At which pressure does the lattice parameter c of Al2Ga2Se3S (P3m1) come to 31.0850 Å? The tolerance is 0.0700 Å. To answer this, I ran PBEsol+D3 calculations in SIESTA 5.4.2. The calculations can only be done at 0, 1, 2, 3 and 4 GPa.

The search begins at 0 GPa. Here the result is 31.5756 Å. So far the result is too high. Since pressure usually shortens the lattice parameters, the next setting should be 1 GPa. The run with 1 GPa gives 31.0973 Å. This is within the tolerance. The search is complete.